### Determining the pressure needed for a given mean nearest-neighbour distance of Ga2InBN4 (P3m1)

Our question concerns Ga2InBN4 (P3m1): for which pressure is its mean nearest-neighbour distance equal to 1.794 Å, within a tolerance of 0.001 Å? We answer it by calculation, using the unnamed code with r2SCAN. The available settings are limited to 0, 4, 8 and 12 GPa, and the answer must be sought among these.

Our starting point is 0 GPa, which gives 1.822 Å. Our result is too high, and we use what is known to decide the next step. As pressure usually brings the atoms closer together, the appropriate setting is 4 GPa. With it we obtain 1.812 Å.

Assuming a straight line through the two most recent points, we expect the target at about 11.2 GPa. The run at 12 GPa, the nearest available setting, gives 1.794 Å. This lies within the tolerance, and we stop the search at this point.